Setting the minimum direct gap of MgZnBrN (R3m) by adjusting the pressure

I ask at which pressure the minimum direct gap of MgZnBrN (R3m) reaches 1.87 eV, within 0.01 eV, and answer this with r2SCAN+D3(BJ) calculations in GPAW 26.7.0. The settings available to me were 0, 0.5, 1 and 1.5 GPa, and I have no results in between.

I begin at 0 GPa, where I find 1.80 eV. I began at an extreme of the setting range and obtained a value below the target. That left settings on one side only, and I continued with 0.5 GPa, which yielded 1.84 eV. A linear estimate from the last two points gives about 0.88 GPa. I therefore run at 1 GPa, the nearest available setting, and get 1.87 eV. This is close enough to 1.87 eV to meet the tolerance, and I stopped there.